Search over biaxial strain in the (0001) plane for a chosen density of Fe3Ni3Pt (R3m)

I looked for the biaxial strain in the (0001) plane that gives Fe3Ni3Pt (R3m) a density of 10.78 g/cm³, allowing 0.03 g/cm³ either way. The calculations use PBE in VASP. The available runs cover -2.4, -1.2, 0, +1.2 and +2.4 % and nothing in between.

The first run, at 0 %, gives 10.44 g/cm³. At this point the value was too low, and it is known that stretching a crystal usually lowers its density. Following that, I tried -2.4 %, which gave 10.78 g/cm³. This lies close enough to the target of 10.78 g/cm³, and I stopped after two runs.